### Selecting from crystals that contain hafnium by mean nearest-neighbour distance

Target mean nearest-neighbour distance 2.51 Å, tolerance 0.02 Å, among 8 crystals that contain hafnium. Calculations one candidate at a time, MACE-MPA-0 in MACE 0.3.16. Each candidate's mean atomic mass is already available:

| candidate | structure | mean atomic mass (u) |
|---|---|---|
| Zr2HfN3 | C2/m | 67 |
| Zr3HfO8 | P4/mmm | 48 |
| Hf3Co3SiGe2 | P-6 | 98 |
| ZrHf2SiO8 | I-4m2 | 50 |
| Mg2HfSiO6 | R3 | 35 |
| HfNbN2 | Imma | 75 |
| LiHf2AlO6 | Pmm2 | 49 |
| LuHf | WC type | 177 |

Earlier results for crystals that contain hafnium show that a higher mean atomic mass mostly goes with a larger mean nearest-neighbour distance. This guides the choice of the next candidate.

First run on LiHf2AlO6: 1.98 Å. Being below the target, this result points to a crystal with a higher mean atomic mass. HfNbN2, whose mean atomic mass is 75 u, gives 2.23 Å. The last two results, joined by a straight line, place the target near a mean atomic mass of 104 u. Of the remaining candidates, Hf3Co3SiGe2 (98 u) is closest. Result 2.52 Å. With 2.52 Å, Hf3Co3SiGe2 meets the target. Runs made: three runs.